# Search over strain along [001] under uniaxial stress for a target volume per atom in K3Re2Br10O (I4/mmm)

The aim here is to find the strain along [001] under uniaxial stress at which K3Re2Br10O (I4/mmm) has a volume per atom of 29.985 Å³, within 0.005 Å³. The volume per atom was calculated with PBEsol in VASP. Runs could be performed only at -3, -2, -1 and 0 %.

We started at 0 %, which gives 30.081 Å³. At this point the value is too high. It is known that stretching a crystal usually gives it more volume. Following this, we chose -1 %, which gives 30.030 Å³. Fitting a straight line to the last two points gives an estimate of about -1.9 %. The next run is at the nearest available setting, -2 %, and gives 30.000 Å³. The last step went in the right direction but not far enough, so the next run goes further, to -3 %. It gives 29.986 Å³. This value is close enough to the target of 29.985 Å³, and no further runs are needed.